# How the band gap of BaTiO3 (R3m) responds to biaxial strain in the (0001) plane

This search looks for the biaxial strain in the (0001) plane that brings the band gap of BaTiO3 (R3m) to 3.55 eV. A deviation of up to 0.03 eV is accepted. All runs use G0W0@PBE in VASP. All calculations start from structures that PBEsol had already relaxed. Runs were possible only at the settings -3, -1.5, 0, +1.5 and +3 %.

A first calculation at 0 % returns 3.91 eV.

The value is too high. A single run cannot show the trend, so we also run at -1.5 %. That gives 3.74 eV.

A straight line through the last two runs reaches the target at about -3.2 %. The nearest available setting is -3 %. It gives 3.54 eV.

This is close enough to the target value of 3.55 eV. The search therefore ends.